Which of 11 crystals that contain iodine has a band gap of 1.07 eV, within 0.20 eV? The band gap is calculated with LDA in Quantum ESPRESSO, one candidate at a time. For each candidate, the formation energy is already known from earlier calculations and is given below.

```
candidate	structure	formation energy (eV/atom)
Cs8Mg4Sb3AsI4	P1	-0.9399
K4I2BrCl	Cm	-1.8967
Zn4SiIBr3	P-43m	-0.1371
CsPbI3	Pnma	-1.3515
K4I2BrCl	P2_1/m	-1.8970
Li4IBr3	Pm-3m	-1.7265
Cu2IN	I-4m2	0.1572
Cs2TiI4BrCl	Cm	-1.6563
Sn2AsI	R-3m	-0.3242
SiPb4IBr3	P-43m	-0.1731
Cs2TiI2BrCl3	Cm	-1.8433
```

Since earlier results for crystals that contain iodine show that those with a higher formation energy mostly have a smaller band gap, the formation energy of each candidate offered a guide to where its band gap would lie. The first candidate is Sn2AsI, and its band gap comes out as 0.00 eV. This is too low, so a crystal with a lower formation energy is next: Cs8Mg4Sb3AsI4, whose formation energy is −0.9399 eV/atom. It gives 1.02 eV. This crystal is the one that was looked for, and the search ends after two runs.